The target is a lattice parameter b of 8.166 Å for RbAsO2 (Pbcm), with a tolerance of 0.020 Å. The setting varied is share of Rb replaced by Cs, and each point is calculated with MACE-MPA-0+D3(BJ) in MACE. Calculations are available only at 0, 25, 50, 75 and 100 %.

We start at 25 % and obtain 7.949 Å. With the value too low and only one point so far, the next calculation is placed at 75 %, which yields 8.162 Å. With the result this close to 8.166 Å, within the tolerance, no further runs are needed. The search took two runs.